## Looking through crystals of space group I-4m2 for the elastic constant C44 we are after

We have 12 crystals of space group I-4m2. We want one with an elastic constant C44 of 18 GPa, give or take 3 GPa. Each candidate is calculated separately with SevenNet-0 in SevenNet 0.13.0. Here is the formation energy of each candidate. We know these from earlier calculations.

| candidate | formation energy (eV/atom) |
|---|---|
| SiGeSn2O8 | -1.84 |
| AlIn2As2P | -0.32 |
| Si2Ge3Sn | 0.03 |
| Ga2InP3 | -0.34 |
| Ge5SnPb4 | 0.23 |
| TaAl2Ru | -0.48 |
| NbAl2Ru | -0.48 |
| Zn4CuO5 | -1.25 |
| TiNbAl2 | -0.35 |
| ZrHfGe2O8 | -2.57 |
| Zn4CdO5 | -1.37 |
| InAgAu2 | -0.14 |

Here is a rule of thumb for crystals of space group I-4m2. When the formation energy is higher, the elastic constant C44 is mostly lower. Earlier results support this, and we use it to choose.

First up is NbAl2Ru, which gives 29 GPa. The result is too high, so the next formation energy should be higher. Si2Ge3Sn has 0.03 eV/atom. It gives 18 GPa. That is close enough to the target. This crystal is the one, and it took two runs to find.